Among 11 crystals of space group Cmmm, one with a mean nearest-neighbour distance of 2.006 Å, to within 0.030 Å, is sought. Each candidate is calculated in turn with PBE in VASP.

The mean atomic mass is already known for each candidate:

```
candidate      mean atomic mass (u)
SrNi4PbO6                     52.13
SrCaFe4As4                    65.08
NbInS2O2                      50.64
HfSiN                         73.53
CrIrO4                        51.37
In2CoAu                      121.39
V2Se5                         70.96
TiTaC                         80.28
BaHfInGe2                    115.18
CrCoF4                        31.15
Cs2CdPbBr3Cl3                 93.15
```

Among crystals of space group Cmmm, a higher mean atomic mass has mostly gone with a larger mean nearest-neighbour distance in earlier results. The search uses this to pick the next candidate. The first candidate is SrCaFe4As4, with a mean nearest-neighbour distance of 2.494 Å. Since the value is above the target, CrCoF4 is chosen for its lower mean atomic mass of 31.15 u. Its result is 2.015 Å. This is the crystal sought. The search took two runs.